Among 17 films with (001) faces, one was sought whose ionisation energy came to 7.3 eV, to within 0.1 eV. The candidates were calculated one by one with r2SCAN, using GPAW.

The band gap of each candidate was known from earlier calculations and is listed in the following table.

| candidate | crystal structure | film | band gap (eV) |
|---|---|---|---|
| GeSnO4(001) | I4_1/a | 5.4 Å | 2.017 |
| InAlN2(001) | – | 8 Å, In at the surface | 0.326 |
| PbF2(001) | Pnma | 11.5 Å | 4.836 |
| PdPtAs4(001) | P2_1/c | 6.0 Å | 0.282 |
| CsAg2I3(001) | – | 12 Å, Ag at the surface | 1.275 |
| NaCl(001) | rock salt | 14.0 Å | 5.922 |
| MgInBr3(001) | Pnma | 22.7 Å | 2.300 |
| OsS2(001) | Pa-3 | 11.2 Å | 0.692 |
| GaAs(001) | Pa-3 | 7.1 Å | 1.597 |
| MgO(001) | rock salt | 4.2 Å | 3.991 |
| C(001) | Ia-3 | 6.7 Å, H-capped | 3.038 |
| Al4GeO8(001) | C2/m | 22.8 Å | 2.825 |
| RbCl(001) | rock salt | 13.4 Å | 5.483 |
| Hf2N2O(001) | C2/c | 7.2 Å | 3.491 |
| ScNbO4(001) | P2/c | 7.6 Å | 3.189 |
| PtSnSe(001) | P2_13 | 12.7 Å | 0.572 |
| SnS2(001) | Fd-3m | 10.4 Å | 1.222 |

The selection was guided by earlier results for films with (001) faces, in which the ionisation energy was mostly higher where the band gap was larger.

The first candidate was OsS2(001), whose ionisation energy came out at 5.1 eV.

As the value was below the target, Hf2N2O(001) was calculated next, having a larger band gap, 3.491 eV. It gave 7.3 eV.

This crystal was therefore the one sought, and the search ended after two runs.